Searching among crystals that contain aluminium for a chosen minimum direct gap

We go through 10 crystals that contain aluminium one at a time, computing the minimum direct gap with PBE in VASP 6.6.1, until one lands within 0.10 eV of 0.95 eV.

Each candidate comes with a known mean atomic mass, as follows:

\begin{tabular}{lr}
\hline
candidate & mean atomic mass (u) \\
\hline
AlIn3N4 (Pm-3m) & 53.4 \\
Y2Sc2AlN5 (I4/mmm) & 36.5 \\
Al2Ga2C3 (R-3m) & 32.8 \\
Al2O3 (Pbcn) & 20.4 \\
AlAsO4 (I-4) & 27.7 \\
AlBPN (P3m1) & 20.7 \\
Lu2YAl3O9 (Cmmm) & 44.3 \\
Sr2TaAlO6 (P4/mmm) & 47.9 \\
TaAlSn2O6 (P4/mmm) & 54.1 \\
Al2Ga2As3P (R3m) & 56.1 \\
\hline
\end{tabular}

The choice follows a trend from earlier results: in crystals that contain aluminium, the mean atomic mass and minimum direct gap mostly move in opposite directions, so a higher mean atomic mass points to a smaller minimum direct gap.

1. We start with AlBPN and get 1.30 eV.
2. Since the value is too high, we try AlAsO4, which has a higher mean atomic mass (27.7 u). Result: 4.25 eV.
3. AlAsO4 goes the wrong way despite its mean atomic mass. The mean atomic mass alone does not decide the outcome, and the search goes on. Since the value is too high, we try Al2Ga2As3P, which has a higher mean atomic mass (56.1 u). Result: 0.98 eV.

This is the crystal we want, and the search ends.